We asked at which volume per atom the pressure of La (Pm-3m) reaches 1.8 GPa, to within 0.2 GPa, and answered this with BLYP calculations in VASP. Only the settings 35.853, 37.482, 39.112, 42.371, 44.001 and 45.631 Å³ are accessible in these calculations.

The search begins at 39.112 Å³, with a result of 0.8 GPa. Our value is too low. We know that a smaller volume means a higher pressure, so the next setting to try is 37.482 Å³, and it yields 1.8 GPa. This is within the tolerance of the target, and the search ends here.